The question is this. At what strain along [110] under uniaxial stress does the mean nearest-neighbour distance of Ti2N (rutile) reach 2.0476 Å, within 0.0005 Å? We answer it with HSE06 calculations in the unnamed plane-wave code. The available settings are -1.5, -0.75, 0, +0.75 and +1.5 %. No others can be run.

We start at -0.75 %. The result is 2.0537 Å.

The result so far is too high. Physics gives a guide here: stretching a crystal usually moves its atoms apart. Following it, we choose -1.5 % and obtain 2.0476 Å. The target is met, so the search finishes.